Runs with r2SCAN in the unnamed code determine at which biaxial strain in the (110) plane the strain normal to the plane of NbRh3 (Cu3Au type) comes to −0.967 %, within 0.200 %. The settings open to calculation are -3, -1.5, +1.5 and +3 %, and no others.

At +3 % the result is −1.602 %. So far the result is too low, and because a crystal that is stretched in a plane usually gets thinner across it, the search moves to +1.5 %: −0.856 %. This is within the tolerance. The search is complete after two runs.